# In2Si2O7 (C2/m): choosing the biaxial strain in the (001) plane to reach a target minimum direct gap

The question here is at which biaxial strain in the (001) plane the minimum direct gap of In2Si2O7 (C2/m) reaches 2.71 eV, within 0.02 eV. We answer it with PBEsol calculations in VASP 6.6.1. For this question the available settings are -1, 0, +1 and +2 %. Intermediate values cannot be run.

The first run, at -1 %, gives 2.92 eV. Because the first run already sat at the end of the range and came out too high, every remaining setting lies on one side of it. We therefore continued with +1 % and obtained 2.76 eV. From the last two runs, a linear estimate gives about +1.6 %. At +2 %, the nearest available setting, the result is 2.68 eV. This search finds no suitable setting. The results for +1 % and +2 % lie on opposite sides of 2.71 eV, and neither is within the tolerance. The nearer is +2 %, at 2.68 eV. If the result changes linearly between them, the target corresponds to about +1.6 %.